# Screening crystals that contain germanium for a target minimum direct gap

The question is which of 9 crystals that contain germanium has a minimum direct gap of 0.60 eV, within 0.03 eV. The minimum direct gap is calculated for one candidate at a time with G0W0@r2SCAN in VASP. Geometries were taken from a previous relaxation with r2SCAN+rVV10.

The following table lists the mean atomic mass of the candidates, which is known beforehand.

| candidate | mean atomic mass (u) |
|---|---|
| Ge2TeSe (Pmc2_1) | 87.96 |
| Ge2TeSe (Pmn2_1) | 87.96 |
| Sc2Ge2O5 (P-3m1) | 35.02 |
| Ge2Bi2Se5 (P-3m1) | 106.45 |
| GeBiSbTe4 (Pm) | 130.54 |
| In2Ge2O5 (P-3m1) | 50.54 |
| GeSe (Pnma) | 75.80 |
| GeBi2Se4 (R3m) | 115.21 |
| Ge4Te3Se (Pmc2_1) | 94.04 |

Since earlier results for crystals that contain germanium show that a smaller minimum direct gap is mostly found together with a higher mean atomic mass, the candidates were chosen accordingly.

Ge4Te3Se was calculated first and gives 0.64 eV.

The value is too high. A candidate with a higher mean atomic mass, Ge2Bi2Se5 at 106.45 u, was calculated next and yields 0.61 eV.

This is therefore the crystal that was being looked for, with the target of 0.60 eV met within tolerance.